### Matching a target electronic permittivity in ZrHfO4 (P-4m2) through the biaxial strain in the (100) plane

The question is at which biaxial strain in the (100) plane the electronic permittivity of ZrHfO4 (P-4m2) reaches 4.869, within 0.007. I answered it with calculations using r2SCAN in the unnamed code. As for the grid, it covers -3, -1.5, 0, +1.5 and +3 % and nothing in between, since no other settings could be run.

I began at 0 % and got 4.902. Since the value is too high and a single point gives no direction, I tried -3 % next, which gives 4.968. Based on a straight line through the previous two runs, about +1.5 % should do it. Running at +1.5 %, the nearest option, gives 4.870. Close enough: the result is within tolerance, and three runs were needed in total.